The aim of this numerical experiment is to find, among 14 crystals that contain magnesium, one whose density is 4.101 g/cm³ within 0.200 g/cm³. The density is calculated with vdW-DF-C09 in SIESTA, one candidate at a time. The following table lists the mean atomic mass of each candidate, which is already known.

| candidate | structure | mean atomic mass (u) |
|---|---|---|
| Mg3Sb2 | P-3m1 | 63.29 |
| MgZnGeO4 | Imma | 32.33 |
| MgSiN2 | R3m | 20.10 |
| Mg10GaBi | C2 | 43.48 |
| MgAg | CsCl type | 66.09 |
| MgAlGaO4 | R3m | 26.43 |
| MgZnO2 | P4/mmm | 30.42 |
| MgSe | zinc blende | 51.64 |
| Mg3P2 | P-3m1 | 26.97 |
| Mg3TeSe2 | I-4m2 | 59.74 |
| Mg3As2 | P-3m1 | 44.55 |
| MgScAg2 | Heusler | 71.25 |
| Mg4Sc | I4/m | 28.44 |
| Mg3Bi2 | P-3m1 | 98.17 |

Among crystals that contain magnesium, a higher mean atomic mass has in earlier results mostly gone together with a higher density. The search uses this to decide which candidate to try. For Mg3As2, with which the search opens, the result is 3.451 g/cm³. Since the result lies below the target, we turn to a crystal with a higher mean atomic mass, namely MgSe at 51.64 u. It gives 3.196 g/cm³. Against the expectation, the value for MgSe lies further from the target, which shows that the mean atomic mass does not determine the outcome by itself. We proceed with the search. To raise the value toward the target, a crystal with a higher mean atomic mass is chosen next: Mg3Sb2, at 63.29 u, which gives 3.991 g/cm³. Since the value falls inside the tolerance, the search ends here with this crystal as the one sought.